The task was to find a crystal with a volume per atom of 22.22 Å³, within 0.40 Å³, among 11 crystals that contain yttrium. Calculations used LDA in Quantum ESPRESSO, one crystal after another.

For each candidate, the mean atomic mass was known in advance. The table gives it.

```
candidate         mean atomic mass (u)
KYO2 (R-3m)                       40.0
Y2AsP (P4/mmm)                    70.9
YSi2 (P6/mmm)                     48.4
YScAl2N4 (I-4m2)                  30.5
Y2AlGa2InN6 (P1)                  45.3
YAs (rock salt)                   81.9
La5YO9 (P3m1)                     61.8
Cs2YAgF6 (Fm-3m)                  57.7
Y2InN3 (P-3m1)                    55.8
YScS2 (P4/mmm)                    49.5
YCd (CsCl type)                  100.7
```

The choice followed earlier results for crystals that contain yttrium. In these, the volume per atom was mostly larger where the mean atomic mass was higher.

1. The search began with YCd, which gave 24.08 Å³.
2. Above the target. A crystal with a lower mean atomic mass was needed. We took YAs (81.9 u), which gave 23.13 Å³.
3. From the last two results, a straight line pointed to a mean atomic mass near 63.9 u. We took La5YO9, whose mean atomic mass was 61.8 u. It gave 15.16 Å³.
4. The result was below the target. We chose Y2AsP, whose mean atomic mass was higher at 70.9 u. It gave 22.30 Å³.

That result lay within the tolerance. This was the crystal looked for, found after four runs.